Which of 8 crystals that contain chromium has a formation energy of -2.144 eV/atom, within 0.080 eV/atom? Candidates were calculated one at a time with PBE in VASP 6.6.1.

The mean atomic mass of each candidate was already known and is listed below.

```
candidate  structure  mean atomic mass (u)
Ta3CrO8         Immm                    60
NdCrCo3C      P6/mmm                    64
Mn3CrTe4        C2/m                    91
HfCr2N3       I4/mmm                    54
TiCr4CN4        P3m1                    32
VCrO3             R3                    30
HfTaCr4     P6_3/mmc                    95
Nb3CrC2N2      P-6m2                    48
```

The candidates were ordered using earlier results for crystals that contain chromium: in those, a higher mean atomic mass mostly meant a higher formation energy.

1. TiCr4CN4 came first and gave a formation energy of -0.536 eV/atom.
2. Being too high, the result pointed to a lower mean atomic mass. VCrO3 (30 u) was calculated next and gave -2.105 eV/atom.

This crystal met the target within the tolerance, so the search ended here.